Target: a work function of 5.396 eV, within 0.100 eV, for one of 14 single layers. Calculations are done one at a time with PBE+D3(BJ) in VASP 6.6.1. The table below gives the mean nearest-neighbour distance of the candidates as found in earlier calculations.

```
candidate  mean nearest-neighbour distance (Å)
NbWSe2S2                                  2.46
NbO2                                      2.08
NiTe                                      2.49
GeSe2                                     2.57
W4Te7Se                                   2.72
FeCoO4                                    1.88
SbP2                                      2.39
ZrCl                                      2.63
TaSnSe4                                   2.62
VSe2                                      2.48
TaSnTe4                                   2.82
NbVS4                                     2.39
TaSnS4                                    2.49
ZrTe5                                     2.90
```

For single layers, earlier results link a larger mean nearest-neighbour distance with a smaller work function in most cases. Candidates are picked with this in mind. Beginning with NbWSe2S2 gives 5.593 eV. To bring the value down, NiTe is chosen (mean nearest-neighbour distance 2.49 Å, larger). Result: 4.582 eV. To bring the value up, VSe2 is chosen (mean nearest-neighbour distance 2.48 Å, smaller). Result: 4.957 eV. Search ends without a match. From the results so far and the rule guiding the search, the wanted crystal should have a mean nearest-neighbour distance between 2.46 Å and 2.48 Å, but none of the untried candidates falls in that range. Closest result: NbWSe2S2, with 5.593 eV. Total: three runs.